**Screening crystals of two elements for a specified minimum direct gap**

To find a crystal with a minimum direct gap of 0.649 eV, within 0.040 eV, among 11 crystals of two elements, the candidates are calculated successively with r2SCAN+rVV10 in VASP 6.6.1. The structures used here are those obtained from a previous relaxation with r2SCAN+D3(BJ). The mean atomic mass of each candidate, already known, is listed in the following table.

```
candidate  structure  mean atomic mass (u)
RuS2            Pnnm                    55
InTe           P-6m2                   121
MoS2             R3m                    53
SiF4            C2/c                    21
In2O3         Cmc2_1                    56
ZrSe2           R-3m                    83
In2S3         Cmc2_1                    65
AuCl3         P2_1/c                    76
WSe3          P4/mbm                   105
In2Te3        Cmc2_1                   122
In2Se3        Cmc2_1                    93
```

The choice is guided by a trend in earlier results for crystals of two elements: those with a higher mean atomic mass mostly show a smaller minimum direct gap. The first candidate is ZrSe2, for which the minimum direct gap comes out as 1.348 eV. Being too high, this value points to a crystal with a higher mean atomic mass. In2Se3, with 93 u, is calculated next and gives 1.127 eV. A linear estimate from the last two results suggests a mean atomic mass of roughly 115 u. Among the candidates left, InTe (121 u) is nearest, and its calculation yields 0.708 eV. This result is too high, so a crystal with a higher mean atomic mass is taken next: In2Te3, with a mean atomic mass of 122 u. It gives 0.673 eV. The result matches the target of 0.649 eV, so this crystal is the one sought.